Finding the biaxial strain in the (100) plane that gives WMo2 (Fmmm) a chosen volume per atom

For WMo2 (Fmmm), the goal is a volume per atom of 16.185 Å³, with a tolerance of 0.040 Å³. The setting to vary is the biaxial strain in the (100) plane, and each run is an EAM calculation in LAMMPS. The available runs cover -2, -1, 0, +1 and +2 % and nothing in between.

The first run, at 0 %, gives 15.761 Å³.

The value so far is too low. Since stretching a crystal usually gives it more volume, the next setting to try is +1 %, which gives 15.958 Å³.

A linear estimate based on the last two runs lands at about +2.2 %, so the next run uses +2 %, the nearest available setting. It gives 16.160 Å³.

With the target reached within the tolerance, no further runs are needed. In total the search took three runs.

All of the runs discussed above are gathered here in the order they were performed.

| strain (%) | volume per atom (Å³) |
|---|---|
| 0 | 15.761 |
| 1 | 15.958 |
| 2 | 16.160 |